The question addressed here is at which biaxial strain in the (001) plane the maximum zone-centre phonon frequency without LO shift of CaCrO4 (I4_1/amd) reaches 908.5 cm⁻¹, within 0.6 cm⁻¹, and it is answered by PBE calculations in VASP 6.6.1. Calculations are available only at -1.5, -0.75, 0, +0.75 and +1.5 %, so the answer can be given only in terms of these settings.

At 0 %, the initial run produces 913.3 cm⁻¹.

This is too high, and a single run does not show in which direction the setting should move, so a second run is made at +0.75 %, giving 910.6 cm⁻¹.

A straight line through the last two runs reaches the target at about +1.33 %. The nearest available setting is +1.5 %, which gives 908.4 cm⁻¹.

No further calculation is required, as this result already lies within the tolerance.

All of the calculations mentioned in this section are gathered in the following table, which preserves the order in which they were made.

```
strain (%),"max. phonon at Γ, no LO shift (cm⁻¹)"
0,913.3
0.75,910.6
1.5,908.4
```